### Target density of states near the Fermi level for PtSi (Pnma): search over the thickness of a film with (010) faces

The question is at which thickness of a film with (010) faces the density of states near the Fermi level of PtSi (Pnma) reaches 0.61 states/eV per atom, within 0.01 states/eV per atom. It is answered by PBE calculations in VASP. Runs may be carried out at 3.6, 5.4, 7.3 and 9.1 Å, and at no other settings.

A starting run at 7.3 Å yields 0.38 states/eV per atom. This lies below the target. To see which way to go, a second run is made at 9.1 Å, which gives 0.37 states/eV per atom. The last step went the wrong way, so 5.4 Å, on the other side, is tried next. It gives 0.41 states/eV per atom. The search is continued in the same direction, to 3.6 Å. This gives 0.61 states/eV per atom. 0.61 states/eV per atom at 3.6 Å is within the tolerance, so the target is met.